For Ta2O5 (Cmmm), the lattice parameter c depends on share of O replaced by N. The aim is a value of 3.8952 Å, within 0.0006 Å. The calculations are done with PET-OMat-S in UPET 0.3.1. The settings at which a calculation may be performed are restricted to 0, 5, 10 and 20 %.

Start at 0 %. The result is 3.8896 Å.

The first value was too low. It came from a setting at the end of the range. Every other setting lies on the same side. We try 5 % and get 3.8951 Å. The value is close enough to the target. No further runs are needed.